The biaxial strain in the (001) plane at which Ti4TeS7 (Pm) attains a given strain normal to the plane

The question is at which biaxial strain in the (001) plane the strain normal to the plane of Ti4TeS7 (Pm) reaches 1.593 %, within 0.200 %. Calculations with PBE+D3(BJ) in VASP provide the answer. Only the settings -2, -1, +1 and +2 % can be examined, as the runs are restricted to these values.

A first run at -1 % produces 0.852 %. Because a crystal that is stretched in a plane usually gets thinner across it, a result that is too low points to the side of the range where -2 % lies, and the run at that setting gave 1.483 %. This is close enough to the target of 1.593 %, and the search ended after two runs.